# Screening crystals of space group F-43m that contain oxygen for a set shear modulus

This search runs through 12 crystals of space group F-43m that contain oxygen, one PBEsol calculation in VASP at a time, until a shear modulus of 63 GPa, within 2 GPa, turns up.

Earlier calculations already give the formation energy of each candidate, listed below.

| candidate | formation energy (eV/atom) |
|---|---|
| SiGe6O8 | -1.539 |
| BaSrZnTeO6 | -2.086 |
| HfSiO4 | -3.118 |
| MgAl4CdO8 | -2.803 |
| Li6PIO5 | -2.176 |
| BaSrScTaO6 | -3.290 |
| Sc4ZnCdO8 | -2.954 |
| MgSc4CdO8 | -3.143 |
| ZnWO4 | -1.924 |
| KBaNbPbO6 | -2.236 |
| SiPb6O8 | -1.499 |
| SiSn6O8 | -1.644 |

Earlier data on crystals of space group F-43m that contain oxygen suggest that the formation energy and the shear modulus move apart: a higher formation energy mostly comes with a lower shear modulus. The choice of candidates follows this.

1. First up is HfSiO4, yielding 22 GPa.
2. Since the value lies below the target, we choose BaSrScTaO6 for its lower formation energy, -3.290 eV/atom. Its result is 99 GPa.
3. The last two results, joined by a straight line, suggest a formation energy of about -3.210 eV/atom. Among those left, MgSc4CdO8 (-3.143 eV/atom) fits best. Its result is 65 GPa.

With that, the search finds its crystal and ends.